The target is an ionisation energy of 5.71 eV, with a tolerance of 0.07 eV, and the candidates are 11 single layers. Their ionisation energy is calculated one by one with HSE06+D3(BJ) in the unnamed plane-wave code. All structures entering these calculations had previously been relaxed with r2SCAN+D3(BJ). For each candidate, the band gap is already known from earlier calculations. These values are listed below.

| candidate | band gap (eV) |
|---|---|
| Hf2Te3S | 0.304 |
| In2Bi2Sb2Te9 | 0.727 |
| ScSiSe3 | 2.175 |
| Nb3ReSe8 | 0.573 |
| HfTi2Se6 | 0.495 |
| Ge3As2P | 2.308 |
| Al2GaTe3 | 2.391 |
| Sn2O3 | 2.859 |
| TiGeTe6 | 0.815 |
| Pt2Sn3S10 | 2.590 |
| GeBiTe3 | 1.630 |

Earlier results suggest a useful rule for single layers: where the band gap is larger, the ionisation energy is mostly higher as well. The search followed this rule in choosing candidates.

The first calculation is made for Sn2O3 and gives 5.88 eV. As this is above the target, the next candidate is Pt2Sn3S10, whose band gap of 2.590 eV is smaller. Its calculation yields 7.02 eV. The calculation for Pt2Sn3S10 departs from the expected trend and moves away from the target. This indicates that other factors besides the band gap play a part. The search continues with the remaining candidates. With the result too high, Nb3ReSe8 is chosen next for its smaller band gap of 0.573 eV. It gives 5.73 eV. The result agrees with the target of 5.71 eV within the tolerance, and the search among the crystals ends here.